Finding the biaxial strain in the (001) plane for a target volume per atom in WO3 (ReO3 type)

This search concerns WO3 (ReO3 type) and its volume per atom. The target is 14.061 Å³, with a tolerance of 0.030 Å³. The setting to vary is the biaxial strain in the (001) plane, and the runs use PBE in CP2K 2026.2. Calculations are available only at -1, -0.5, 0, +0.5 and +1 %.

The search starts at +0.5 %. The result is 13.929 Å³.

The last value was too low. It is known that stretching a crystal usually gives it more volume. We therefore try +1 %. With this setting the result is 14.059 Å³. That meets the target of 14.061 Å³. No further runs are needed.